At what share of Se replaced by S does Sc2TeSe2 (R3m) reach a mean nearest-neighbour distance of 2.702 Å, to within 0.005 Å? I run rVV10 calculations in the unnamed code to answer that. I can run the calculations at 0, 25, 50, 75 and 100 % and at no other settings.

My first run is at 25 %. It gives 2.741 Å.

The value is too high. With only one run I cannot tell the direction, so I try 50 % next and get 2.702 Å.

That result is close enough to 2.702 Å, and the search ends after two runs.